**Search among gallium-doped crystals that contain aluminium for a target substitution energy**

Using PBEsol in VASP 6.6.1, we searched among 11 gallium-doped crystals that contain aluminium for one whose substitution energy is -0.25 eV, allowing a deviation of 0.05 eV, and calculated the candidates one by one. For each of the candidates, the change in volume per atom is available from previous calculations, as shown below.

```
candidate,crystal structure,defect,change in volume (%)
Al2O3,R-3c,"Ga-doped, cell of 40 atoms",0.848
Al3Co,Cu3Au type,"Ga-doped, cell of 32 atoms",-0.048
AlMoGe,P3_212,"Ga-doped, cell of 27 atoms",0.151
TiAl,P4/mmm,"Ga-doped, cell of 32 atoms",-0.291
Cr2AlC,P6_3/mmc,"Ga-doped, cell of 32 atoms",-0.089
Al6As5P,Cm,"Ga-doped, cell of 36 atoms",-0.056
Al2Fe3Si3,P-1,"Ga-doped, cell of 32 atoms",0.747
Al3CoCuIr,P4mm,"Ga-doped, cell of 24 atoms",0.135
Ti4AlAsC2,P-6m2,"Ga-doped, cell of 32 atoms",-0.271
ZnAlPt6,P4/mmm,"Ga-doped, cell of 32 atoms",0.195
AlRe3,Cmcm,"Ga-doped, cell of 24 atoms",0.081
```

The selection was guided by the trend seen earlier for gallium-doped crystals that contain aluminium, in which a larger change in volume per atom mostly comes with a higher substitution energy.

1. For Ga-doped Al2Fe3Si3, the first candidate, the substitution energy turned out to be 1.02 eV.
2. That was higher than wanted, so the search continued with Ga-doped ZnAlPt6, which has a smaller change in volume per atom at 0.195 %. Its result was 1.07 eV.
3. The result for Ga-doped ZnAlPt6 moved away from the target, contrary to the rule of thumb, so the change in volume per atom is evidently not all that counts. We continued the search from there. With the value above the target, we moved to Ga-doped Ti4AlAsC2, whose change in volume per atom of -0.271 % is smaller, and found -0.24 eV.

That matches the target of -0.25 eV, and the search was complete.